**A target band gap among crystals of two elements**

We have 12 crystals of two elements and want one whose band gap is 4.18 eV, plus or minus 0.20 eV. One candidate at a time, we calculate it with rVV10 in the unnamed code.

So before starting, here is the mean nearest-neighbour distance of each candidate, as found in earlier calculations.

| candidate | mean nearest-neighbour distance (Å) |
|---|---|
| GeSn (zinc blende) | 2.71 |
| CuO (Cmce) | 1.99 |
| VTe2 (Pa-3) | 2.83 |
| GeTe (wurtzite) | 2.83 |
| ThS3 (P2_1/m) | 2.50 |
| WSe2 (R3m) | 2.57 |
| AlN (wurtzite) | 1.91 |
| BN (P-6m2) | 1.45 |
| Sb2Te3 (R-3m) | 3.10 |
| SiO2 (P6_3/mmc) | 1.61 |
| CrTe2 (P-3m1) | 2.72 |
| FeBr3 (R-3) | 2.48 |

So for crystals of two elements, the earlier results suggest a rule: when the mean nearest-neighbour distance is larger, the band gap is mostly smaller. We use that to pick candidates.

So we try CuO first, and the band gap is 0.00 eV. Too low. We go to a smaller mean nearest-neighbour distance and take BN, whose mean nearest-neighbour distance is 1.45 Å. That gives 4.29 eV. This result falls within the tolerance, which makes this crystal the one being looked for.